### Search among crystals that contain indium for a crystal with a specified band gap

We searched 9 crystals that contain indium for a crystal whose band gap equals 0.4 eV to within 0.1 eV, calculating one candidate at a time with r2SCAN+D4 in VASP 6.6.1. The geometries used here were taken from earlier relaxations with PBEsol.

The table below lists the mean atomic mass, known in advance for each candidate.

| candidate | structure | mean atomic mass (u) |
|---|---|---|
| AlInO3 | R-3c | 37.96 |
| AlGaIn2S6 | P-6m2 | 51.87 |
| GaIn3N4 | Pm-3m | 58.78 |
| Al2GaInN4 | Cm | 36.82 |
| InBr | Cmcm | 97.36 |
| In2O3 | Pnma | 55.53 |
| InBi | Pmmn | 161.90 |
| In2HgSe4 | I-4 | 106.59 |
| In2CuAgS4 | P-4m2 | 66.16 |

Earlier results for crystals that contain indium had shown a tendency for those with a higher mean atomic mass to have a smaller band gap, and the search made use of this. The first candidate was AlGaIn2S6, for which the band gap came out as 0.9 eV. Since the value exceeded the target, the next candidate had a higher mean atomic mass. This was In2CuAgS4 (66.16 u), which gave 0.4 eV. This crystal was therefore the one sought, and the search ended.